**A search of crystals of space group R3m that contain tin for a given volume per atom**

Which of 10 crystals of space group R3m that contain tin has a volume per atom of 26.634 Å³, within 0.800 Å³? The volume per atom is calculated with r2SCAN+rVV10 in VASP 6.6.1, one candidate at a time. Already known for all candidates is the mean atomic mass, listed here:

\begin{tabular}{lr}
\hline
candidate & mean atomic mass (u) \\
\hline
SiSn2C & 69.38 \\
SnPbO3 & 74.78 \\
HgSnBi2 & 184.31 \\
Ge2SnSb2Te6 & 115.74 \\
PbSnS3 & 84.42 \\
Si3Ge4Sn & 61.69 \\
Sn2C3 & 54.69 \\
Ge4SnTe4Se & 99.86 \\
SiSn & 73.40 \\
ZnSnBi2 & 150.51 \\
\hline
\end{tabular}

Among crystals of space group R3m that contain tin, those with a higher mean atomic mass mostly have a larger volume per atom. We use this trend to choose the next candidate.

The first candidate is ZnSnBi2. Its volume per atom comes out at 34.038 Å³.

Since the result is too high, the next choice is Ge4SnTe4Se, with a lower mean atomic mass of 99.86 u. The calculation gives 27.362 Å³.

This crystal meets the target. No further candidates are needed.